This search looks for the strain along [0001] under uniaxial stress at which GaAl3N4 (P3m1) reaches a mean nearest-neighbour distance of 1.895 Å, within 0.001 Å. I ran the calculations with LAK in VASP. In this setup, runs are possible only at -1.6, -0.8, 0, +0.8 and +1.6 %.

I began with a run at 0 %, which gave 1.905 Å. The last value was too high. Because stretching a crystal usually moves its atoms apart, I chose -0.8 % for the next run, and it gave 1.899 Å. The linear estimate from the two latest runs is -1.33 %. Taking the nearest setting, -1.6 %, I obtained 1.894 Å. The result lies within the tolerance of the target, so no further runs are needed.